**Searching among crystals of space group P-3c1 for a set value of minimum direct gap**

This search covers 11 crystals of space group P-3c1. The target is a minimum direct gap of 2.698 eV, within 0.100 eV. PBE calculations in VASP are run for one candidate at a time.

Earlier calculations provide one formation energy per candidate. The table lists these values.

| candidate | formation energy (eV/atom) |
|---|---|
| BaSc2Si2O8 | −3.133 |
| MgSc2Si2O8 | −2.998 |
| Mg4Ta2O9 | −2.852 |
| Mg4Sb2O9 | −2.178 |
| Mg4Bi2O9 | −1.867 |
| CaGa2Si2O8 | −2.535 |
| CaIn2Si2O8 | −2.356 |
| CaAl2Si2O8 | −3.009 |
| Mg4V2O9 | −2.563 |
| Sc2CdSi2O8 | −2.756 |
| CaSc2Si2O8 | −3.119 |

The choice of candidates follows a trend seen in earlier results for crystals of space group P-3c1. In these, a higher formation energy usually comes with a smaller minimum direct gap. The search begins with Mg4Bi2O9, which gives a minimum direct gap of 1.210 eV. The target is higher than this result. A candidate with a lower formation energy is therefore chosen. CaIn2Si2O8, at −2.356 eV/atom, gives 2.728 eV. This matches the target of 2.698 eV within the tolerance. It is the crystal that was sought.